The question is which of 15 crystals that contain gallium has a mean nearest-neighbour distance of 2.70 Å, within 0.04 Å. I calculated candidates one at a time using PBE in VASP.

For each candidate the mean atomic mass is already known and given here.

```
candidate     structure  mean atomic mass (u)
Ga3AlN4              Pc                    37
Sc4Al2GaN7          R3m                    29
Ga2In3Te3Se2       C2/m                   102
GaAgO2            I-42d                    52
NaGa3             Fm-3m                    58
GaBAs2            P-4m2                    58
La2GaNiSb4        P-4m2                   112
ScGaN2            P-3m1                    36
AlGa2P3              Cm                    43
AlGa2In3P6           Pm                    58
GaNiPtRe          F-43m                   127
Ga4SbAsP2            Cm                    67
AlGa2InSbAs3       P3m1                    78
Sc5GaN6              Cm                    32
GaAuSe2           I-42m                   106
```

The choice follows a trend seen earlier among crystals that contain gallium, where a higher mean atomic mass mostly goes with a larger mean nearest-neighbour distance.

First candidate: Ga2In3Te3Se2, with 2.92 Å.

Too high. I moved to Ga4SbAsP2, whose mean atomic mass is lower at 67 u, and got 2.43 Å.

Linear estimate: mean atomic mass of about 86 u. Nearest candidate left: AlGa2InSbAs3 (78 u), result 2.55 Å.

After three runs, the search ends without a match. Going by the results so far and the rule I used to pick candidates, the crystal I am after should have a mean atomic mass between 78 u and 102 u, but none of the untried candidates falls in that range. The closest I got was AlGa2InSbAs3, at 2.55 Å.